### Selection of a crystal with a target volume per atom from crystals that contain oxygen

The question addressed here is which of 8 crystals that contain oxygen has a volume per atom of 7.82 Å³, within 0.20 Å³. The volume per atom is calculated with AM05 in VASP, one candidate at a time.

The table below lists the candidates together with their mean atomic masses, which are already known.

```
candidate         structure  mean atomic mass (u)
CO2                   I-42d                  14.7
CoO                 WC type                  37.5
FeO               rock salt                  35.9
La2SbO2              I4/mmm                  86.3
BPO4                    I-4                  17.6
KNbO3      cubic perovskite                  36.0
Cu2O                  Pn-3m                  47.7
SiO2                 P6_422                  20.0
```

Earlier results for crystals that contain oxygen show that those with a higher mean atomic mass mostly have a larger volume per atom. This guides the choice of candidates. For FeO, the first candidate, the calculated volume per atom is 9.58 Å³. As the value exceeds the target, the next candidate is chosen with a lower mean atomic mass. This is SiO2 (20.0 u), which yields 13.89 Å³. Against the rule of thumb, SiO2 lies further from the target than the previous candidate. The mean atomic mass alone therefore does not determine the result, and the search proceeds. Since the value is too high, a candidate with a lower mean atomic mass follows, namely CO2 with 14.7 u. The calculation gives 7.71 Å³. The search is complete, since this crystal meets the target, 7.82 Å³.